For In4SnC2 (R3m), the biaxial strain in the (0001) plane is sought at which the density comes to 6.161 g/cm³, within 0.020 g/cm³. Each run is a calculation with rev-vdW-DF2 in VASP. The set of settings at which calculations were possible is limited to 0, +1.5, +3 and +4.5 %.

The first calculation, at +1.5 %, gives 6.436 g/cm³. Given that the present result is too high, and given that stretching a crystal usually lowers its density, the appropriate next setting is +4.5 %. It gives 6.169 g/cm³. The target is thus reached within the tolerance, and the search ends here.